Matching a target transverse speed of sound within a set of crystals of two elements

Calculations with PBEsol in GPAW 26.7.0, performed for one candidate at a time, were used to find which of 13 crystals of two elements has a transverse speed of sound of 3.1 km/s, within 0.1 km/s.

As a starting point, the following table gives the volume per atom of each candidate from earlier calculations.

| candidate | volume per atom (Å³) |
|---|---|
| CdPt3 (Cu3Au type) | 15.731 |
| SnS (Pnma) | 23.294 |
| WSe3 (ReO3 type) | 29.190 |
| TaCo3 (Cu3Au type) | 11.633 |
| GeSe (R3m) | 21.772 |
| TiS (I4_1md) | 14.312 |
| SiC (P6_3mc) | 10.405 |
| SrBr2 (fluorite) | 32.611 |
| ZnS (wurtzite) | 19.207 |
| GaAs (wurtzite) | 23.013 |
| Ca2Sn (antifluorite) | 34.762 |
| NaAs (P2_12_12_1) | 23.977 |
| WS3 (ReO3 type) | 24.968 |

In earlier results for crystals of two elements, those with a larger volume per atom were mostly found to have a lower transverse speed of sound, and the candidates were selected accordingly.

For SiC, the first candidate, the calculated transverse speed of sound is 7.6 km/s.

Being too high, the value calls for a larger volume per atom. For SrBr2, with 32.611 Å³, the result is 1.6 km/s.

Assuming a linear relation between the last two points, the target corresponds to a volume per atom of roughly 27.059 Å³. Among the candidates left, WS3 is closest at 24.968 Å³, and it yields 3.1 km/s.

Accordingly, this is the crystal being sought, found after three runs.